Calculations with PBE in CP2K were used to find the biaxial strain in the (100) plane at which Hf2GeO6 (C2) has a band gap of 4.23 eV, within 0.01 eV. No setting other than 0, +1.2, +2.4 and +3.6 % is accessible to the calculations.

A first calculation at 0 % yielded 4.37 eV.
Starting at the limit of the range, the first run gave too high a value. The remaining settings all lie on one side of it. Of these, +2.4 % comes next. Its run gives 4.31 eV.
The direction was right, but the step too small. We therefore continued to +3.6 % and obtained 4.23 eV.
This meets the tolerance. In total, the search required three runs.

The following table summarizes every run in the sequence in which it was carried out.

```
strain (%)  band gap (eV)
0                    4.37
2.4                  4.31
3.6                  4.23
```